We search for the biaxial strain in the (100) plane that brings the density of Ge2N2O (Cmc2_1) to 4.27 g/cm³ within 0.01 g/cm³, using PBE in VASP 6.6.1. We can run calculations only at -1, 0, +1 and +2 %.

The search begins at 0 %, which gives 4.41 g/cm³. The current result is too high, and stretching a crystal usually lowers its density. The search therefore tries +1 % next and obtains 4.34 g/cm³.

The straight line through the two latest runs hits the target at about +2.0 %. We take +2 %, the nearest setting, and obtain 4.27 g/cm³. The result lies within the tolerance, which ends the search after three runs.